**Target mean nearest-neighbour distance among crystals that contain arsenic**

Among 16 crystals that contain arsenic, we look for one with a mean nearest-neighbour distance of 2.535 Å within 0.020 Å. The mean nearest-neighbour distance is calculated for one candidate at a time with PET-OMat-S in UPET 0.3.1. The table gives the known mean atomic mass for every candidate.

```
candidate          mean atomic mass (u)
NaHgAs (P4/nmm)                   99.50
TaNbAs2 (Imm2)                   105.92
Al2GaAs2P (Cm)                    50.75
Au2As2P (C2/m)                   114.95
Ga2AsP (Pm)                       61.34
Bi2AsSeCl (I-4m2)                121.46
MnCrAsP (P3m1)                    53.21
In4SbAsP2 (R3m)                   89.74
Ga3AlAs4 (P-43m)                  66.98
AlGa6As4P3 (R3m)                  59.85
CoAsS (P2/m)                      55.30
In2AsP (P3m1)                     83.88
Hg4As2S (P4/mmm)                 140.61
AlGaAsP (R3m)                     50.65
AlIn2As3 (P3m1)                   80.23
AlGa3InAs5 (R3m)                  72.56
```

For crystals that contain arsenic, earlier results link the mean atomic mass to the mean nearest-neighbour distance. Those with a higher mean atomic mass mostly have a larger mean nearest-neighbour distance. The search makes use of this trend.

Starting with Bi2AsSeCl, the result is 3.024 Å.

Since the value is too high, CoAsS is taken next for its lower mean atomic mass of 55.30 u. The result is 2.267 Å.

From a straight line through the last two results, the target lies at a mean atomic mass of about 78.72 u. The next candidate is AlIn2As3, with 80.23 u. Its result is 2.575 Å.

A linear estimate gives a mean atomic mass of about 76.99 u. Among the remaining candidates, AlGa3InAs5 comes closest at 72.56 u. It gives 2.502 Å.

By the search rule and the results so far, the wanted crystal should have a mean atomic mass from 72.56 u to 80.23 u. Among the untried candidates, none has a mean atomic mass in this range. The search therefore ends here. The closest result is 2.502 Å, obtained for AlGa3InAs5.